CdF2 (fluorite): solving for the biaxial strain in the (001) plane that yields a given maximum zone-centre phonon frequency without LO shift

At what biaxial strain in the (001) plane does CdF2 (fluorite) reach a maximum zone-centre phonon frequency without LO shift of 309.07 cm⁻¹, to within 0.80 cm⁻¹? To find out, we run PBEsol calculations in GPAW at several settings. The set of settings that can be run is fixed to 0, +0.75, +1.5 and +2.25 %.

Running at 0 % first, we obtain 303.63 cm⁻¹. With the first run at the end of the range already too low, every remaining candidate lies on one side. The workflow picks +1.5 % and obtains 314.22 cm⁻¹.

The last two results, joined by a straight line, point to about +0.77 %. Running at the nearest available setting, +0.75 %, gives 308.97 cm⁻¹. Since the value is within the tolerance, the workflow stops at this point.